Which of 11 crystals that contain nickel has a volume per atom of 13.883 Å³, within 0.100 Å³? The volume per atom is calculated with PBEsol in VASP, one candidate at a time. Candidates with their known mean atomic mass:

| candidate | structure | mean atomic mass (u) |
|---|---|---|
| Co2NiPtSi2Ge2 | P4mm | 72 |
| Ni3Ag3Sn2 | R3m | 92 |
| Co3Ni2Si10 | C2/m | 38 |
| Ni4SiGe3 | Pmn2_1 | 60 |
| HfNiSi2 | P4/mmm | 73 |
| VMnNi6 | Pmm2 | 57 |
| TiNi2Pt | Heusler | 90 |
| NiAgPdSn | Amm2 | 98 |
| Mn4Ga5Ni | P4/mmm | 63 |
| Zr2NiPt | Amm2 | 109 |
| ErNi4Ag | F-43m | 85 |

Within crystals that contain nickel, earlier results suggest that a higher mean atomic mass mostly means a larger volume per atom. Candidates picked with that in mind. Run 1: Ni3Ag3Sn2, with a volume per atom of 15.337 Å³. Too high, so next a crystal with a lower mean atomic mass: HfNiSi2 (mean atomic mass 73 u), which gives 13.876 Å³. This is the crystal sought (target 13.883 Å³). Search stopped after two runs.